# Selection from films that contain tellurium by electron affinity

To find which of 10 films that contain tellurium reaches an electron affinity of 3.58 eV within 0.03 eV, the electron affinity is calculated for one candidate after another with PBEsol in Quantum ESPRESSO.

Previously calculated band gap for each candidate:

```
candidate           crystal structure    film  band gap (eV)
ZnBeHgTe3(010)                     Cm   8.5 Å          1.565
Cd2Hg2Te3Se(11-20)               P3m1   4.5 Å          1.767
LaTeF(100)                     P4/nmm   6.4 Å          0.862
Sc2Ni2SnTe(11-20)                 R3m   4.3 Å          0.234
HfGeTe4(110)                   Cmc2_1  11.5 Å          0.564
HgTe(100)                 zinc blende   4.6 Å          1.278
MnCdTe2(11-20)                   P3m1   6.8 Å          0.408
Zn5Te4Se(100)                    Imm2   8.5 Å          1.845
ZnBeTeS(010)                       Cm   7.7 Å          2.264
Na2Te(110)               antifluorite  10.2 Å          2.121
```

Earlier results for films that contain tellurium show that those with a larger band gap mostly have a smaller electron affinity. This guides the choice. The first candidate is Na2Te(110), with a calculated electron affinity of 2.57 eV. Since the value is below the target, a candidate with a smaller band gap follows: HfGeTe4(110), at 0.564 eV. Result: 4.21 eV. From the last two points, a linear estimate points to a band gap of roughly 1.162 eV. HgTe(100), with 1.278 eV, is the nearest candidate left. Its result is 3.72 eV. A linear estimate from the last two results gives a band gap of about 1.482 eV. The closest remaining candidate is ZnBeHgTe3(010) (1.565 eV), which yields 3.58 eV. This crystal meets the criterion, so no further candidates are checked.